How the thickness of a film with (100) faces controls the band gap of GaAlN2 (P-4m2)

The question here is at which thickness of a film with (100) faces the band gap of GaAlN2 (P-4m2) reaches 1.4 eV, within 0.1 eV, and we answer it with PBE+D3(BJ) calculations in CP2K. The starting point is a set of structures relaxed with r2SCAN, a different method from the one behind these results. Now, runs can be done at 4.7, 7.9, 11 and 14.1 Å, but not at any other setting.

Our opening run at 11 Å yields 2.0 eV. We're too high, and we need a second point to see the trend, so we run at 4.7 Å. The result is 1.4 eV. So we have hit the target of 1.4 eV within the tolerance, and it took two runs in total.